The target is a volume per atom of 27.15 Å³, with a tolerance of 0.20 Å³. We compute candidates from 11 crystals that contain selenium one after the other, using PBEsol in VASP.

Each candidate comes with a known mean atomic mass, as listed here:

| candidate | structure | mean atomic mass (u) |
|---|---|---|
| Zn2TeSe | I-42d | 84.3 |
| LaTlSe2 | R-3m | 125.3 |
| Hg5TeSe2S2 | I-4m2 | 135.3 |
| CuAgHgGeSe4 | Ama2 | 95.1 |
| Al3InAg4Se8 | C2 | 78.7 |
| Sr2ZrTiSe6 | P4/mmm | 78.8 |
| InAgTeSe | Pc | 107.3 |
| HgPbSe | P4/nmm | 162.3 |
| Sn4Te3SeS4 | R3m | 88.7 |
| Hg5TeSe2S2 | Imm2 | 135.3 |
| Zn3CdSeS3 | R3m | 60.5 |

Earlier results indicate that, among crystals that contain selenium, the volume per atom is mostly larger when the mean atomic mass is higher. We let this guide the search.

1. Candidate one is HgPbSe, which yields 27.46 Å³.
2. The result lies above the target. We move to a lower mean atomic mass and choose Hg5TeSe2S2 (I-4m2) (135.3 u), which yields 28.60 Å³.
3. With Hg5TeSe2S2 (I-4m2) we move away from the target despite its mean atomic mass. We keep searching. To lower the result, we pick InAgTeSe, whose mean atomic mass is lower at 107.3 u. The calculation gives 30.10 Å³.
4. Against the rule of thumb, InAgTeSe takes us further from the target, so the mean atomic mass alone does not decide. The search goes on. To lower the result, we pick Al3InAg4Se8, whose mean atomic mass is lower at 78.7 u. The calculation gives 24.85 Å³.
5. Drawing a straight line through the last two results, we expect the target at a mean atomic mass of about 91.2 u. The nearest candidate left is Sn4Te3SeS4 (88.7 u), which yields 27.08 Å³.

The result lies within the tolerance. We take this crystal as the answer and end the search.